To find out which biaxial strain in the (100) plane brought the density of Fe2C (Pnnm) to 7.115 g/cm³ (within 0.010 g/cm³), I did a series of calculations in SevenNet 0.13.0 with SevenNet-l3i5. The set of settings open to calculation was -1.5, 0, +1.5 and +3 %, and nothing else.

I started at 0 %, which gave 7.203 g/cm³. Since stretching a crystal usually lowers its density and the current value was too high, the next run went to +1.5 %. That run gave 7.109 g/cm³. That was within the tolerance of the target, so the search stopped there.